Among 11 crystals that contain cadmium, which one has a formation energy of −1.7142 eV/atom, within 0.0800 eV/atom? MACE-MPA-0+D3(BJ) calculations in MACE 0.3.16 are run for one candidate at a time.

Known volume per atom, taken from earlier calculations, per candidate:

| candidate | structure | volume per atom (Å³) |
|---|---|---|
| BeCdSeS | P3m1 | 21.0 |
| Zn2Cd4SeS5 | P3m1 | 23.8 |
| Mg5CdO6 | C2/m | 10.0 |
| MgZn2CdS4 | Pm | 21.5 |
| Cd3SeS2 | P-3m1 | 20.9 |
| InCdSbS | R3m | 30.0 |
| Sc4ZnCdO8 | F-43m | 12.5 |
| Cd2PbI6 | R3m | 37.1 |
| MgCdSe2 | R3m | 27.5 |
| Mg3CdO4 | P-43m | 12.9 |
| Mg2Cd4Te3Se3 | P3m1 | 31.2 |

Earlier results for crystals that contain cadmium show that a larger volume per atom mostly goes with a higher formation energy. This guides the choice. Cd3SeS2 is calculated first. It gives −0.5897 eV/atom. This is too high. The next candidate is Sc4ZnCdO8, whose volume per atom is smaller, at 12.5 Å³. It gives −3.0720 eV/atom. Too low, so the search moves to a larger volume per atom. Mg3CdO4 has 12.9 Å³ and gives −2.3843 eV/atom. Status: no match. Expected volume per atom range: 12.9 Å³ to 20.9 Å³, from the results so far and the search rule. Untried candidates in this range: none. Closest result: Mg3CdO4, with −2.3843 eV/atom.